### Searching over the strain along [0001] under uniaxial stress for a chosen mean nearest-neighbour distance of GaAlAs2 (R3m)

Which strain along [0001] under uniaxial stress brings the mean nearest-neighbour distance of GaAlAs2 (R3m) to 2.4667 Å, give or take 0.0020 Å? The calculations below, done with MACE-MPA-0 in MACE 0.3.16, settle it. Runs were only possible at -4.5, -3, -1.5 and 0 %, so the answer is limited to those points.

At 0 %, the first calculation comes out at 2.4777 Å. The value so far is too high. Since stretching a crystal usually moves its atoms apart, the next setting to try is −3 %, which gave 2.4512 Å. Based on a straight line through the previous two runs, about −1.2 % should do it. Running at −1.5 %, the nearest option, gives 2.4659 Å. With that, the target is met within tolerance and no further runs are needed.

All runs in one place, in the order they were done:

| strain (%) | mean nearest-neighbour distance (Å) |
|---|---|
| 0 | 2.4777 |
| −3 | 2.4512 |
| −1.5 | 2.4659 |